Using MACE-MPA-0 in MACE 0.3.16, I calculate the shear modulus of one candidate at a time, looking among 11 crystals of space group R3m that contain nitrogen for a value of 34.2 GPa within 4.0 GPa.

Known volumes per atom from earlier calculations, one per candidate:

```
candidate   volume per atom (Å³)
YSc2Ga2N5                  11.33
Zr2HfNbN4                  11.79
HfTi2Nb2N5                 10.55
MgSiN2                     11.08
Y2Sc2GaN5                  12.41
GaInSbN                    22.22
MgSnN2                     14.62
Ga7As3PN3                  17.95
ZrTi2NbN4                  10.57
MgGeN2                     12.51
Zr2Hf2N3                   13.60
```

Within crystals of space group R3m that contain nitrogen, earlier results link a larger volume per atom to a lower shear modulus in most cases. I let this steer the search.

Starting with Y2Sc2GaN5, I obtain 97.6 GPa. Above the target, so the next candidate should have a larger volume per atom. Ga7As3PN3, at 17.95 Å³, gives 32.8 GPa. It matches the target of 34.2 GPa, and I stop after two runs.